Goal: a mean nearest-neighbour distance of 2.4273 Å for MgZnSe2 (P6_3mc), within 0.0040 Å, set by pressure. All runs are LDA calculations in VASP 6.6.1. The answer must come from runs at 0, 2, 4 and 8 GPa, since these are the only settings that can be computed.

A first calculation at 0 GPa yields 2.4484 Å.

The value is too high. Since pressure usually brings the atoms closer together, the next run uses 2 GPa, which gives 2.4250 Å.

The result lies within the tolerance, and no further runs are needed.

An interpolation between runs puts the exact value of 2.4273 Å near 1.80 GPa.